Target for this series: a volume per atom of 11.181 Å³ for MnFe4Ni11 (Cm), within 0.020 Å³, by adjusting the biaxial strain in the (010) plane. Calculations are done with MACE-MPA-0 in MACE. The accessible settings are limited to -1.2, 0, +1.2 and +2.4 %, and the answer is therefore confined to these values.

The initial run at 0 % returned 11.296 Å³. Given that stretching a crystal usually gives it more volume, a value that is too high indicates on which side the next setting should lie. Accordingly, -1.2 % was chosen and gave 11.181 Å³. The target is thus met within the tolerance, and the search concludes.